Looking through crystals of two elements for the maximum zone-centre phonon frequency without LO shift we are after

The goal is a maximum zone-centre phonon frequency without LO shift of 175.46 cm⁻¹, within 20.00 cm⁻¹. The candidates are 11 crystals of two elements. We compute them one by one using PBE in the unnamed plane-wave code. The table below lists the volume per atom for each candidate. These values come from earlier calculations.

\begin{tabular}{lr}
\hline
candidate & volume per atom (Å³) \\
\hline
TiO2 (P2\_1/c) & 10.0 \\
La3Tl (Cu3Au type) & 32.8 \\
La3Al (Cu3Au type) & 31.0 \\
NiS (NiAs type) & 13.4 \\
HfNi2 (cubic Laves) & 13.9 \\
ZnAl (Pmma) & 16.2 \\
SiGe2 (Pnnm) & 18.7 \\
MgAu3 (P6\_3/mmc) & 17.8 \\
Fe4C (Pm-3m) & 10.6 \\
TiSi (Pnma) & 14.9 \\
IrO2 (rutile) & 10.9 \\
\hline
\end{tabular}

Among crystals of two elements, earlier results link the two properties. A larger volume per atom mostly comes with a lower maximum zone-centre phonon frequency without LO shift. That guides the next choice. The search begins with IrO2. Its maximum zone-centre phonon frequency without LO shift is 711.29 cm⁻¹. Too high. We move to La3Al, whose volume per atom is larger at 31.0 Å³. That gives 141.62 cm⁻¹. Below target. We go to SiGe2, with its smaller volume per atom of 18.7 Å³, and get 302.13 cm⁻¹. Start with the rule that guided the search. Combined with our results, it says the volume per atom should lie between 18.7 Å³ and 31.0 Å³. Then compare that with the candidates still untried. There is no overlap. The nearest we came was 141.62 cm⁻¹, for La3Al. So we stop here without finding the crystal we wanted.